Finding the thickness of a film with (0001) faces at which AlGaO3 (R-3) reaches a target electron affinity

Target: an electron affinity of 3.09 eV for AlGaO3 (R-3), with a tolerance of 0.01 eV. We vary the thickness of a film with (0001) faces and calculate each case with PBEsol in Quantum ESPRESSO. Only 4.4, 8.8, 13.3 and 17.7 Å are possible settings for a run here.

The first calculation is at 17.7 Å, and it gives 2.85 eV. The first run used a setting at the end of the range. Its result was too low. Only settings on one side remain. The next run uses 13.3 Å. It gives 2.88 eV. That step went the right way but not far enough, so we go on to 8.8 Å. It gives 2.94 eV. Good direction, not there yet. Going further to 4.4 Å gives 3.09 eV. That is inside the tolerance. No further runs are needed.

The table below lists every run described above, in the order they were made.

```
thickness (Å),electron affinity (eV)
17.7,2.85
13.3,2.88
8.8,2.94
4.4,3.09
```